Calculations with r2SCAN in VASP 6.6.1 are used to find the shear strain between [001] and [110] at which GaP (zinc blende) has a phonon-limited hole mobility at 300 K of 454.2 cm²/(V s), to within 10.0 cm²/(V s). For the mobility, the bands were fitted to HSE06 in VASP, and the electron–phonon couplings come from a GGA in Quantum ESPRESSO. The choice is limited to 0, +1.5, +3 and +4.5 %, because runs were possible only at these settings.

At 0 %, the first calculation gives 243.1 cm²/(V s). With the first run at the limit of the range and its value too low, only the settings on the far side were left to try. +3 % came next and gave 455.4 cm²/(V s). This is within the tolerance, so the search ended after two runs. An interpolation between the runs gives about +2.98 % as the setting for exactly 454.2 cm²/(V s).